Candidates among crystals with the rock-salt structure for a set Fermi velocity

Which of 13 crystals with the rock-salt structure has a Fermi velocity of 9.59 ×10⁵ m/s, within 0.30 ×10⁵ m/s? The Fermi velocity is calculated for one candidate at a time with PBE in CP2K 2026.2. The geometries come from a prior relaxation with PBEsol.

The candidates and their known mean atomic masses:

```
candidate  mean atomic mass (u)
ScS                          39
VN                           32
ScTe                         86
NbC                          52
MnN                          34
LuS                         104
SnSb                        120
ZrC                          52
HfSi                        103
NaS                          28
NiO                          37
LaTe                        133
HfGe                        126
```

The choice follows a trend from earlier results for crystals with the rock-salt structure: where the mean atomic mass is higher, the Fermi velocity is mostly higher as well. We begin with NaS. Its Fermi velocity comes out as 2.13 ×10⁵ m/s. The value is too low. Moving to a higher mean atomic mass, we take SnSb, whose mean atomic mass is 120 u, and obtain 13.59 ×10⁵ m/s. A linear estimate from the last two results places the target near a mean atomic mass of 88 u. The closest candidate left is ScTe, at 86 u, which yields 5.76 ×10⁵ m/s. A straight line through the two latest results reaches the target at a mean atomic mass near 103 u. HfSi has the closest mean atomic mass of the remaining crystals, 103 u, and yields 4.46 ×10⁵ m/s. The rule of thumb fails for HfSi, whose result is further from the target. Since the mean atomic mass does not tell the whole story, the search continues. To raise the value, the next choice has a higher mean atomic mass: LuS, with 104 u, giving 9.66 ×10⁵ m/s. The result meets the target, so this crystal ends the search.